Goal: find the pressure that brings the elastic constant C33 of YB2 (P6/mmm) to 399 GPa within 3 GPa, using PBEsol calculations in VASP. Runs are available only at 0, 4, 8 and 12 GPa.

At 0 GPa the result is 350 GPa.
I began at one end of the available settings. The value was too low, so the only settings left to try were on one side, and I continued with 8 GPa. It gave 397 GPa.
This value is acceptable, and I stopped the search.